We look for the strain along [100] under uniaxial stress that gives Al2GaInN4 (P-42m) a transverse strain of -0.7 %, within 0.1 %. Each run is a PBE calculation in VASP 6.6.1. Runs were possible at a fixed set of settings only. These were -2, -1, +1 and +2 %.

The search begins at -2 %, with a result of 0.7 %. The current value is too high. Here the physics helps, since a crystal that is stretched in one direction usually shrinks across it. The next setting is therefore +1 %. It gives -0.3 %. Fitting a straight line to the last two runs gives about +2.2 %. So the next run is at +2 %. It gives -0.7 %. The target is reached, and the search ends after three runs.